### Search among crystals of space group P-3m1 for a specified formation energy

The aim is to identify, among 11 crystals of space group P-3m1, one whose formation energy equals -1.56 eV/atom within 0.10 eV/atom. Each candidate is calculated separately in VASP using r2SCAN. Previous calculations give the following values of the mean nearest-neighbour distance for the candidates.

| candidate | mean nearest-neighbour distance (Å) |
|---|---|
| ScAl2GaO6 | 1.9008 |
| Ti2MoCN2 | 2.1241 |
| Ti2MoN3 | 2.1197 |
| Bi2SbS3 | 2.9205 |
| Sr3Sc2ZrO9 | 2.2255 |
| MgZn2S3 | 2.5454 |
| TiVN2 | 2.0820 |
| Ag3Bi2PSe6 | 2.8284 |
| ScAuTe2 | 2.9612 |
| Cs2PdC2 | 2.2392 |
| Hf2MoN3 | 2.2049 |

Among crystals of space group P-3m1, earlier results indicate that a larger mean nearest-neighbour distance mostly goes with a higher formation energy. The choice of candidates follows this trend.

The initial calculation, for ScAl2GaO6, returns -3.14 eV/atom. With the value too low, MgZn2S3 is chosen next for its larger mean nearest-neighbour distance of 2.5454 Å. The calculation returns -1.00 eV/atom. Too high, so Cs2PdC2 is tried next, with a smaller mean nearest-neighbour distance of 2.2392 Å. Its result is -0.11 eV/atom. The calculation for Cs2PdC2 does not follow the rule of thumb, as the result moves away from the target. Other factors besides the mean nearest-neighbour distance therefore play a part, and further candidates are examined. With the value too high, TiVN2 is chosen next for its smaller mean nearest-neighbour distance of 2.0820 Å. The calculation returns -1.57 eV/atom. With this result inside the tolerance, the crystal sought has been found after four runs.